### Adjustment of biaxial strain in its plane to a target band gap in Sn3Se5S (single layer)

For Sn3Se5S (single layer), the biaxial strain in its plane is sought at which the band gap equals 0.899 eV within a tolerance of 0.005 eV. The calculations use PBEsol in FLEUR. The structures used here are those obtained earlier by relaxation with PBE. At settings other than -1, 0, +1 and +2 %, no runs could be done.

The first run, at 0 %, gives 0.828 eV.

Being too low, the result calls for a change of setting whose direction is not yet known. The run at -1 % gives 0.787 eV.

Drawing a straight line through the two most recent results gives an estimate of about +1.7 %. At the nearest available setting, +2 %, the value is 0.896 eV.

This lies within the tolerance, and the search ends after three runs.